This search asks which of 14 crystals that contain sulfur reaches an elastic constant C11 of 67 GPa, within 3 GPa. The elastic constant C11 is computed for a single candidate at each step, with PBEsol in VASP 6.6.1. For each candidate, the volume per atom is known from earlier calculations and appears below.

```
candidate             volume per atom (Å³)
NaScS2 (R-3m)                       19.654
BeCd2Te2S (I-4m2)                   26.747
LiCuS (half-Heusler)                13.738
K6SeS2 (I4/mmm)                     34.254
MgPb2SeS2 (P-3m1)                   23.775
Mg6TeSO12 (R-3)                     10.360
CdHgS2 (P6_3mc)                     25.167
LiGaS2 (R-3m)                       16.120
ZnAlAsS (R3m)                       21.110
NaLiS (P4/nmm)                      17.234
MgPb2S3 (P-3m1)                     22.919
MgS3 (P-42_1m)                      22.610
Zn5CdTe5S (P3m1)                    27.435
Cd2SnS3 (P-3m1)                     21.026
```

Earlier results for crystals that contain sulfur show that those with a larger volume per atom mostly have a lower elastic constant C11. We use this to guide the choice.

For ZnAlAsS, the first candidate, we obtain 129 GPa. Too high. We move to Zn5CdTe5S, whose volume per atom is larger at 27.435 Å³, and get 78 GPa. With the result above the target, the next choice is K6SeS2, which has a larger volume per atom of 34.254 Å³. Its result is 31 GPa. This search ends without a hit. The guiding rule, together with the three runs made, suggests a volume per atom somewhere from 27.435 Å³ to 34.254 Å³, yet every candidate left to try sits outside that range. The nearest value came from Zn5CdTe5S, at 78 GPa.